**Finding the share of As replaced by P that gives GaAlAs2 (Cm) the mean nearest-neighbour distance we want**

Our task is to find the share of As replaced by P at which GaAlAs2 (Cm) has a mean nearest-neighbour distance of 2.4276 Å, within 0.0050 Å. We shall do this by running PBEsol calculations in VASP 6.6.1. Runs are possible at 0, 16.7, 66.7, 83.3 and 100 %, and at no other settings in between or beyond these.

A first run at 66.7 % returns 2.3747 Å.

We are below the target, and we cannot tell from one result which way to go. A run at 16.7 % gives 2.4245 Å.

This is within the tolerance, so the search ends here.